The pressure at which the band gap of BaTiO3 (Amm2) reaches 1.92 eV, within 0.01 eV, is determined from LDA calculations performed with Quantum ESPRESSO 7.5. All calculations were carried out on structures previously relaxed with PBEsol. No settings other than 0, 2.5, 5 and 10 GPa were available for the calculations.

The search is started at 0 GPa, where 2.05 eV is obtained. The value from the first run at an extreme setting was found to be too high, which left settings on one side only. 2.5 GPa was taken next and gave 1.98 eV.

A linear estimate from the last two runs places the target near 4.6 GPa, so the closest available setting, 5 GPa, is used next and yields 1.92 eV. The target of 1.92 eV is thus met within the tolerance, and no further runs were required.

Every run is reported in the table below in the order in which it was made.

```
pressure (GPa)  band gap (eV)
0                        2.05
2.5                      1.98
5                        1.92
```